### Searching crystals that contain chlorine for a chosen density

This search goes through 12 crystals that contain chlorine to find one with a density of 2.02 g/cm³, within 0.08 g/cm³. The density is calculated with r2SCAN in the unnamed code, one candidate at a time.

As a starting point, the known mean atomic mass of every candidate is listed in the table below.

\begin{tabular}{lrr}
\hline
candidate & structure & mean atomic mass (u) \\
\hline
Rb2ZrCl6 & Fm-3m & 53 \\
CsRbNi2Cl6 & P-6m2 & 55 \\
CsRbPtCl6 & F-43m & 70 \\
In4BrCl3 & Cm & 81 \\
K4Na2MnCl8 & I4/mmm & 36 \\
Cs2Pb2Br3Cl3 & P-4m2 & 103 \\
Cs2ICl & P4/mmm & 107 \\
Cs3RbPt2Cl12 & P-4m2 & 72 \\
Ag4BrCl3 & P-43m & 77 \\
CaCl2 & Pnma & 37 \\
Sr2CuI2Cl4 & I4/mmm & 70 \\
Cd2SbCl & R3m & 96 \\
\hline
\end{tabular}

Among crystals that contain chlorine, those with a higher mean atomic mass have mostly shown a higher density in earlier results. That rule guides the choice here.

1. First on the list is Cs2ICl, which gives a density of 3.41 g/cm³.
2. Because the result is too high, we choose CsRbPtCl6, whose mean atomic mass of 70 u is lower. Its result is 3.95 g/cm³.
3. This time the rule of thumb did not hold: CsRbPtCl6 took us further from the target. Clearly the mean atomic mass is not the only factor, so we go on. Because the result is too high, we choose CaCl2, whose mean atomic mass of 37 u is lower. Its result is 2.65 g/cm³.
4. That is too high, so next is a crystal with a lower mean atomic mass: K4Na2MnCl8, at 36 u. It gives 2.03 g/cm³.

This is the crystal we were looking for, so the search is finished.